The following runs, performed with PBEsol in VASP, seek the biaxial strain in the (001) plane that brings the mean nearest-neighbour distance of AlInAsP (Pmm2) to 2.427 Å, with a tolerance of 0.002 Å. Calculations are available only at the following settings: -4.5, -3, -1.5 and 0 %.

The initial setting is -4.5 %, and the corresponding result is 2.416 Å. So far the result is too low. It is known that stretching a crystal usually moves its atoms apart. The search therefore moves to -3 %, which yields 2.427 Å. With this result inside the tolerance, the search is complete after two runs.